Matching a target electron affinity within a set of films with (110) faces

Among 11 films with (110) faces, we look for one with an electron affinity of 5.23 eV within 0.06 eV, calculating the electron affinity with PBE in GPAW 26.7.0 for one candidate at a time.

For each candidate, the mean nearest-neighbour distance is already known from earlier calculations:

```
candidate      crystal structure                     film  mean nearest-neighbour distance (Å)
CsTlI2(110)                    –  11 Å, Tl at the surface                               3.5573
CsKSnCl6(110)              F-43m                    3.7 Å                               2.6741
HfSiO4(110)                F-43m                    8.8 Å                               1.6859
Ba2Te3(110)               I4_1md                    4.7 Å                               3.1082
ZnSe2(110)                  Pa-3                    6.7 Å                               2.4566
CuCl(110)            zinc blende                    5.7 Å                               2.2715
CdSe(110)            zinc blende                   10.9 Å                               2.6350
AlCuS2(110)                I-42d                    5.7 Å                               2.2374
MgTe(110)            zinc blende                   20.7 Å                               2.7883
InP(110)             zinc blende                    8.4 Å                               2.5505
GeSe2(110)                 I-42d                    8.5 Å                               2.3180
```

Earlier results for films with (110) faces show that those with a larger mean nearest-neighbour distance mostly have a smaller electron affinity. This guides the choice of candidates.

We calculate CsTlI2(110) first and obtain 3.04 eV.

We continue with AlCuS2(110), whose mean nearest-neighbour distance is smaller at 2.2374 Å, because the last result is too low. This yields 4.57 eV.

The value falls short of the target, so we move to HfSiO4(110), whose mean nearest-neighbour distance of 1.6859 Å is smaller. It gives 5.20 eV.

This crystal is the one the search looks for, so it ends here.